Which of 12 crystals of space group Cm has a minimum direct gap of 0.347 eV, within 0.040 eV? The minimum direct gap is calculated with AM05 in VASP 6.6.1, one candidate at a time. All structures used here come from an earlier relaxation with r2SCAN. We already have the mean atomic mass for all candidates, as listed here.

```
candidate   mean atomic mass (u)
Cd3Te2S                      104
Zn4Te3S                       85
B6AsN5                        17
YSc4GaN6                      35
AlB3PN3                       17
Ge4SnTe5                     105
Cd4Te3S                      108
B6PN5                         14
AlInBP3                       41
YSc4AlN6                      32
AlIn5P6                       66
AlGa2SbAs2                    73
```

Among crystals of space group Cm, a higher mean atomic mass has mostly gone with a smaller minimum direct gap in earlier results. The search uses this to pick candidates. First calculated: AlInBP3, giving 0.717 eV. Too high, so a higher mean atomic mass is wanted next. AlGa2SbAs2, with 73 u, gives 0.549 eV. The result is too high. We move to a crystal with a higher mean atomic mass, Zn4Te3S (85 u), which gives 0.682 eV. Zn4Te3S does not follow the rule of thumb: its result is further from the target. Other factors besides mean atomic mass play a part, so we go on. Since the value lies above the target, we take Cd4Te3S, whose mean atomic mass is higher at 108 u. Its result is 0.371 eV. This crystal is the one that was looked for, so the search stops here.